To identify which of 10 crystals that contain aluminium reaches a band gap of 2.2 eV within 0.2 eV, the band gap is calculated candidate by candidate with HSE06 as implemented in the unnamed code. The calculations were carried out on structures that had already been relaxed with r2SCAN. The mean atomic mass is already known for each candidate and is listed in the following table.

| candidate | mean atomic mass (u) |
|---|---|
| NbAl5 (R-3c) | 38.0 |
| Nb4AlSiN2 (P-6m2) | 56.8 |
| ZnAlInO4 (Imma) | 38.7 |
| AlAu5 (P-62m) | 168.6 |
| InAlN2 (P-4m2) | 42.5 |
| YAl2N3 (P2_1/m) | 30.8 |
| YAlGa2N4 (R3m) | 38.9 |
| LiAlO2 (I-42d) | 16.5 |
| Al2SiGeO7 (Cm) | 24.2 |
| Al3CoNiRu (P3m1) | 49.9 |

The choice of candidates was guided by earlier results for crystals that contain aluminium, according to which those with a higher mean atomic mass mostly show a smaller band gap.

The search is begun with Nb4AlSiN2, giving 0.0 eV. This result is too low, so a crystal with a lower mean atomic mass is taken next: LiAlO2, with a mean atomic mass of 16.5 u. It gives 7.0 eV. Linear estimation based on the previous two results points to a mean atomic mass of about 44.1 u. Accordingly, InAlN2, with 42.5 u, is calculated next, giving 2.3 eV. The target of 2.2 eV is reached within the tolerance, and the search was completed after three runs with this crystal.